The goal is a volume per atom of 18.1 Å³ for AlGa4As3N2 (R3m), with a tolerance of 0.1 Å³, and the setting we vary is the biaxial strain in the (0001) plane. Each run is a PBEsol calculation in Quantum ESPRESSO 7.5. We can only run the calculation at a fixed set of settings, namely -1, 0, +1 and +2 %.

We start at 0 % and get 17.6 Å³. The value so far is too low. We know that stretching a crystal usually gives it more volume, so the next setting should lie on the side that corrects this. That points to +2 %, which gives 18.2 Å³.

So the result falls within the tolerance, and the search is finished after two runs. Interpolating between the runs, we'd hit exactly 18.1 Å³ at about +1.67 %.